Calculations with HSE06 in the unnamed code are used to find a biaxial strain in the (110) plane for YSc4N5 (I4/m). At that setting, the minimum direct gap should equal 1.41 eV within 0.02 eV. A prior relaxation with PBEsol provided the crystal structures. Runs are possible at -2, -1, 0, +1 and +2 %, and at no other setting.

A first calculation at -1 % yields 1.51 eV. The result lies too high. A single run cannot tell us the direction. A second run at +1 % gives 1.68 eV.

A linear estimate from the last two results points to about -2.2 %. We take the closest setting, -2 %, and obtain 1.41 eV. This is within the tolerance. No further run is needed.